The band gap of Si3SnO8 (R3m) depends on the pressure. The setting at which it reaches 3.560 eV, within 0.020 eV, is located here by calculations with PBE in GPAW with local orbitals. Before these calculations, the structures were relaxed with a different method, LDA. Only the settings 0, 2.5, 5 and 7.5 GPa are accessible to calculation.

The first run, at 2.5 GPa, gives 3.528 eV. This is too low. Since a single run does not show in which direction to proceed, a second run is made at 7.5 GPa. It gives 3.656 eV. Since the results at 2.5 GPa and 7.5 GPa lie on either side of the target, a setting between them, 5 GPa, is chosen next. The value obtained is 3.603 eV. Although the target of 3.560 eV is enclosed by the results for 2.5 GPa and 5 GPa, two neighbouring settings, both miss the tolerance. The best available setting is therefore 2.5 GPa, with 3.528 eV. By linear interpolation, the target would be reached at about 3.6 GPa.